**Searching crystals of four elements for a set formation energy**

Among 12 crystals of four elements, the aim was a formation energy of -0.7706 eV/atom to within 0.0900 eV/atom. Each candidate was calculated in turn with SevenNet-l3i5 in SevenNet.

Earlier calculations had given the mean nearest-neighbour distance for every candidate, as listed below.

```json
[
  {"candidate": "Mn8Ru4Si3Ge", "structure": "P-43m", "mean nearest-neighbour distance (Å)": 2.51},
  {"candidate": "Cs4PtRuF12", "structure": "P-3m1", "mean nearest-neighbour distance (Å)": 2.24},
  {"candidate": "AlGaPbO4", "structure": "Cc", "mean nearest-neighbour distance (Å)": 1.86},
  {"candidate": "Li2NbVS6", "structure": "R-3", "mean nearest-neighbour distance (Å)": 2.39},
  {"candidate": "Sr2HfTiO6", "structure": "I4/m", "mean nearest-neighbour distance (Å)": 2.12},
  {"candidate": "Ca6SiSnO2", "structure": "P4/mmm", "mean nearest-neighbour distance (Å)": 2.59},
  {"candidate": "ZnPb5Se2S4", "structure": "C2/m", "mean nearest-neighbour distance (Å)": 2.71},
  {"candidate": "MgBeSi2As4", "structure": "I-4", "mean nearest-neighbour distance (Å)": 2.36},
  {"candidate": "MnFeNiPt", "structure": "P4mm", "mean nearest-neighbour distance (Å)": 2.51},
  {"candidate": "CdAg2SnS4", "structure": "Ama2", "mean nearest-neighbour distance (Å)": 2.48},
  {"candidate": "LuAl2BiO6", "structure": "P4/mmm", "mean nearest-neighbour distance (Å)": 2.02},
  {"candidate": "ZrSiGe2O8", "structure": "P3", "mean nearest-neighbour distance (Å)": 1.72}
]
```

We relied on a trend seen earlier for crystals of four elements, where those with a larger mean nearest-neighbour distance mostly also had a higher formation energy.

First, LuAl2BiO6 was calculated and gave -2.5686 eV/atom. The result was below the target, so Mn8Ru4Si3Ge came next, at a larger mean nearest-neighbour distance of 2.51 Å. It gave -0.3555 eV/atom. The linear estimate pointed to a mean nearest-neighbour distance of about 2.42 Å. Among the remaining candidates, Li2NbVS6 was nearest with 2.39 Å, and it gave -0.8050 eV/atom. This was the crystal the search had been looking for, found after three runs.